The task is to find one of 8 crystals that contain copper whose density is 5.8 g/cm³, within 0.2 g/cm³. The density is obtained from calculations with SevenNet-l3i5 in SevenNet, made for a single candidate at a time.

The table below lists the mean atomic mass, already known, for each of the candidates.

| candidate | structure | mean atomic mass (u) |
|---|---|---|
| CdCu2SiTe4 | I-42m | 97 |
| CuW | P4/mmm | 124 |
| Al2CuAuO4 | P-6m2 | 47 |
| Nb2CuPt | P4/mmm | 111 |
| Ni5CuRu | P-6m2 | 65 |
| InCuSn | P3m1 | 99 |
| Cu3AuSn4 | P-3m1 | 108 |
| CuO | P4_2/mmc | 40 |

Earlier results for crystals that contain copper show that those with a higher mean atomic mass mostly have a higher density as well, and this guides the choice among the candidates. Taking Ni5CuRu as the first candidate, we obtain a density of 9.5 g/cm³. This is too high, so a crystal with a lower mean atomic mass comes next: CuO, whose mean atomic mass is 40 u. It gives 5.9 g/cm³. This is the crystal that was sought, and the search ends here.